Selecting among crystals of three elements by effective hole mass

The question is which of 12 crystals of three elements has an effective hole mass of 0.78 mₑ, within 0.04 mₑ. The effective hole mass is calculated with r2SCAN in VASP, for one candidate at a time.

The table below lists the band gap of each candidate. These values come from earlier calculations.

```
candidate  structure  band gap (eV)
CaTiO3          Amm2            2.6
Al3P2N          P3m1            0.6
Zr2TiO6        P-3m1            2.4
NbCu3Se4       P-43m            1.5
GaBAs2         P-4m2            0.8
TlPbBr3         Pnma            2.9
Zn5HgTe6        P3m1            0.9
Cs3P2Cl9       P-3m1            2.3
Cd4Te3Se          Cm            0.9
Mg4Zn3O7         R3m            3.0
Mg4As2Se       P-6m2            1.1
BaAsH            R3m            1.0
```

Earlier results for crystals of three elements show that those with a larger band gap mostly have a larger effective hole mass. This guides the choice.

First, Zr2TiO6 is calculated. The result is 0.73 mₑ. This lies below the target. A crystal with a larger band gap is tried next: TlPbBr3, at 2.9 eV. The result is 0.75 mₑ. This is the crystal that was looked for. The search ends here.